The question now is which of 8 crystals of space group P3_221 has a band gap of 8.3 eV, to within 0.3 eV. I calculate the band gap with mBJ in VASP, one candidate at a time. For the structures I relied on a prior relaxation with PBEsol, a separate method from the one behind these numbers. The following table gives the mean atomic mass of the candidates, which is known beforehand.

```
candidate	mean atomic mass (u)
Te	128
AlSbO4	35
TiO2	27
AlAsO4	28
AlNO4	17
AlBiO4	50
Se	79
SiO2	20
```

Within crystals of space group P3_221, earlier results point to a trend: the mean atomic mass and the band gap mostly move in opposite directions. I choose the next candidate with this in mind.

1. For AlBiO4, the first candidate, I find 2.7 eV.
2. The value falls short, so I look for a lower mean atomic mass and pick SiO2, at 20 u. Its result is 8.4 eV.

That is within the tolerance, so this is the crystal I was looking for.